In this example, the question is at which biaxial strain in the (0001) plane the density of Ge (P6_3/mmc) reaches 5.163 g/cm³, within 0.020 g/cm³. To answer it, we run calculations with GFN1-xTB in tblite. In this tutorial, the only settings we can run are -4.5, -3, -1.5 and 0 %.

At 0 %, the first run comes out at 4.947 g/cm³.
So far the value is too low. Since stretching a crystal usually lowers its density, the next setting should lie on the side this points to, so we try -1.5 %. It gives 5.048 g/cm³.
Next, we draw a straight line through the last two points. It meets the target near -3.2 %, so we run at -3 %, the closest setting, and get 5.149 g/cm³.
This result is close enough to the target of 5.163 g/cm³, and the search stops here after three runs.